**BP (zinc blende) and strain along [111] under uniaxial stress: a step-by-step search for a wanted minimum direct gap**

This search asks which strain along [111] under uniaxial stress gives BP (zinc blende) a minimum direct gap of 4.225 eV, with a tolerance of 0.020 eV. The answer comes from a series of calculations with HSE06 in PySCF. Before these calculations, the crystal structures had already been relaxed with a different method, PBEsol. Only -3, -2, -1 and 0 % are available as settings for the runs, and any answer must be chosen from among them.

The first run is made at 0 % and gives a value of 4.393 eV. Since the first run sat at the edge of the available settings and its value was too high, all remaining candidates lie on one side. Of these, -1 % comes next, and it gives 4.271 eV. The value moved toward the target without reaching it, so we take a further step to -2 %. The result is 4.147 eV. Since -2 % and -1 % are neighbours and the target 4.225 eV lies between their results, there is nothing left to try, and neither result is close enough. The best we can offer is -1 %, with 4.271 eV. A straight line through the two results reaches the target at roughly -1.4 %.